## Candidates for a target volume per atom among crystals that contain rubidium

This section searches 11 crystals that contain rubidium for one with a volume per atom of 45.84 Å³ to within 0.90 Å³, calculating the volume per atom of each candidate in turn with r2SCAN in the unnamed plane-wave code.

Known mean atomic mass of the candidates:

| candidate | mean atomic mass (u) |
|---|---|
| RbSr2AsBr2 (P-6m2) | 83 |
| Rb2PtCl6 (Fm-3m) | 64 |
| CsRbPb2Cl6 (Pmn2_1) | 85 |
| CsRbPb2Br6 (Pmn2_1) | 111 |
| Rb2WCl6 (Fm-3m) | 63 |
| RbHO (Cmcm) | 34 |
| RbNbO3 (R3m) | 45 |
| RbKNb2O6 (R3m) | 41 |
| RbZn4As3 (P4/mmm) | 71 |
| RbAsF6 (R-3) | 34 |
| CsRbPb2I6 (Pmn2_1) | 139 |

For crystals that contain rubidium, earlier results indicate that the volume per atom is mostly larger when the mean atomic mass is higher. This is used to select candidates.

Run 1: RbHO, volume per atom 16.88 Å³.

Since the result falls short of the target, the search turns to CsRbPb2Br6, whose mean atomic mass is higher, at 111 u. Its result is 37.25 Å³.

The result is too low. CsRbPb2I6, with a higher mean atomic mass of 139 u, follows and gives 45.42 Å³.

This is within the tolerance of the target, so this crystal is the one sought.